**Search over the share of Se replaced by S for a specified mean nearest-neighbour distance in TlSe (I4/mcm)**

At what share of Se replaced by S does the mean nearest-neighbour distance of TlSe (I4/mcm) reach 2.7743 Å, to within 0.0060 Å? This is answered with a series of r2SCAN calculations in VASP 6.6.1. Only the settings 0, 25, 50, 75 and 100 % are available for runs in this workflow.

The search begins with a run at 0 %. The result is 2.8970 Å. The first run used a setting at the end of the available range, and its result was too high. Only settings on one side therefore remain, and the next to try is 25 %, which gives 2.8431 Å. Drawing a straight line through the two most recent points suggests about 57 %. The closest setting that can be used is 50 %, yielding 2.8195 Å. A linear estimate from the last two results puts the target at roughly 98 %, so the next run is at 100 %. It gives 2.7777 Å. The result is close enough to 2.7743 Å, and the search stops here after four runs.